## Tuning the lattice parameter c of Li3P (P6_3/mmc) by pressure

Calculations with r2SCAN in VASP 6.6.1 are used to determine the pressure at which Li3P (P6_3/mmc) has a lattice parameter c of 7.00 Å, within 0.03 Å. Calculations are available only at 0, 3, 9 and 12 GPa, so the question can be answered only for these settings.

Starting at 0 GPa, the calculation returns 7.55 Å. Given that pressure usually shortens the lattice parameters, and that the present value is too high, the setting 3 GPa follows. Its result is 7.36 Å.

A linear estimate based on the last two results gives about 8.7 GPa. At 9 GPa, the nearest available setting, the value is 7.10 Å. According to a linear estimate from the last two runs, the target lies at about 11.3 GPa. A run at the nearest available setting, 12 GPa, gives 7.00 Å. Since the target of 7.00 Å is met within the tolerance, the search stops here.